Goal: which of 10 films with (100) faces that contain lead has a work function of 3.95 eV, within 0.03 eV? Work function calculated one candidate at a time, with PBE in Quantum ESPRESSO 7.5.

The table lists the mean nearest-neighbour distance for each candidate. These values come from earlier calculations.

```
candidate      crystal structure    film  mean nearest-neighbour distance (Å)
Zr2SiPb(100)              Pmn2_1   6.0 Å                               2.7886
PdSn2Pb2(100)               P2/c   6.0 Å                               2.8421
Pd2PbAs2(100)             P4/nmm   8.8 Å                               2.6282
Hf2SiPb(100)              Pmn2_1   4.0 Å                               2.7698
PdPb2(100)                I4/mcm  10.5 Å                               2.8755
Ge3SnPb2(100)              I-4m2   9.0 Å                               2.7509
CaMn2Pb2(100)             I4/mmm   6.8 Å                               2.7676
CdPtPb(100)               P4/nmm   9.5 Å                               2.7693
Sr2Pb3(100)               P4/mbm  12.6 Å                               3.2716
Pb6SeS5(100)                C2/m   6.4 Å                               2.6886
```

We pick using a trend seen before in films with (100) faces that contain lead. Those with a larger mean nearest-neighbour distance mostly have a smaller work function. The trend is not assumed beyond films with (100) faces that contain lead.

First candidate: Pd2PbAs2(100). Work function: 4.57 eV.

Too high. Next comes PdPb2(100), whose mean nearest-neighbour distance is larger at 2.8755 Å. Its result is 3.86 eV.

From the last two results, a straight line points to a mean nearest-neighbour distance of about 2.8442 Å. Ran PdSn2Pb2(100) (2.8421 Å): 3.94 eV.

That matches the target of 3.95 eV. This is the crystal we looked for.